### A scan over the biaxial strain in the (0001) plane to reach a wanted strain normal to the plane for ScGa2InO6 (P-3m1)

Our aim is a strain normal to the plane of -1.825 % for ScGa2InO6 (P-3m1), within 0.200 %. The setting to vary is the biaxial strain in the (0001) plane, and each run is a PET-MAD-S 1.6 calculation in UPET. Runs can be done at -2, -1, +1 and +2 %, but not at any setting in between or beyond.

A first calculation at -2 % yields 1.900 %. The value we have is too high, and we know that a crystal that is stretched in a plane usually gets thinner across it. That points us to +1 %. This run gives -0.926 %. A straight line through the last two runs reaches the target at about +2.0 %. The nearest available setting is +2 %, which gives -1.887 %. This lies within the tolerance, and we stop here after three runs.